For Al4GaSb5 (R3m), the biaxial strain in the (0001) plane is sought at which the minimum direct gap comes to 0.591 eV (within 0.020 eV). The runs use PBE in VASP. The accessible settings are limited to -0.75, 0, +0.75 and +1.5 %.

A first run at 0 % yields 0.535 eV.

Too low. With one run the direction is unknown, so a second run is made at -0.75 %. It gives 0.600 eV.

The target 0.591 eV is met within the tolerance, and the search ends.